This section determines the number of layers that brings the band gap of AlCl3 (C2/m) to 5.348 eV within 0.020 eV. The calculations use PBE+D3(BJ) in VASP 6.6.1. We can run the calculation only at 1, 2, 3 and 5 layers.

We begin at 1 layer and obtain 5.555 eV. An extreme setting starts the search, and its result exceeds the target. This leaves candidates on one side only. Among them, 2 layers comes next and gives 5.355 eV. Here the result reaches the target of 5.348 eV within the tolerance, and the search ends.